# Mean nearest-neighbour distance of AlInO3 (cubic perovskite) as a function of pressure

The aim is to find the pressure for which AlInO3 (cubic perovskite) has a mean nearest-neighbour distance of 1.9784 Å, with a tolerance of 0.0010 Å. Each run is a calculation with PBE+D3(BJ) in VASP. Keep in mind that runs exist for 0, 3, 6 and 9 GPa only.

The first run, at 0 GPa, gives 1.9987 Å. Given that the value is too high and that pressure usually brings the atoms closer together, the appropriate next setting is 6 GPa. It yields 1.9788 Å. Since this is within the tolerance, the search is complete.